Which of 13 crystals of two elements has a Grüneisen parameter of 2.78, within 0.07? We calculate the Grüneisen parameter for one candidate at a time with PBEsol in VASP. Previous calculations provide the bulk modulus of each candidate. The table lists them.

```
candidate           bulk modulus (GPa)
La2Bi (I4/mmm)                   53.06
ZrPd2 (I4/mmm)                  170.83
AgPt (P4/mmm)                   191.99
WN (WC type)                    406.50
YPb3 (Cu3Au type)                56.56
GaN (zinc blende)               187.87
BaBr2 (Pnma)                     28.35
TaP (WC type)                   216.36
Ba2Hg (I4/mmm)                   17.84
PdSi (Pnma)                     171.99
Li3Cu (Cu3Au type)               28.02
AgIr3 (P4/mmm)                  276.64
PdIr3 (Cu3Au type)              339.02
```

For crystals of two elements, earlier results link a higher bulk modulus to a larger Grüneisen parameter in most cases. The choice of candidates follows this rule.

1. We start with PdIr3 and obtain a Grüneisen parameter of 2.56.
2. This is too low, so the next candidate has a higher bulk modulus: WN, with 406.50 GPa. It gives 2.82.

The result matches the target of 2.78, so this is the crystal sought. The search ends after two runs.